At which strain along [111] under uniaxial stress does GaAs (zinc blende) attain a volume per atom of 22.83 Å³, within a tolerance of 0.03 Å³? Calculations with LDA in SIESTA 5.4.2 are used to answer this. Calculations are available only at the following settings: 0, +1.2, +2.4 and +3.6 %.

A first calculation is carried out at 0 %. It gives 22.47 Å³. At this stage the result is too low. It is known that stretching a crystal usually gives it more volume. The search therefore moves to +1.2 %, where the calculated value is 22.64 Å³. From the last two points, a linear estimate puts the target at roughly +2.5 %. Using +2.4 %, the nearest available setting, the calculation gives 22.82 Å³. This value agrees with the target of 22.83 Å³ within the tolerance, so no further run is required.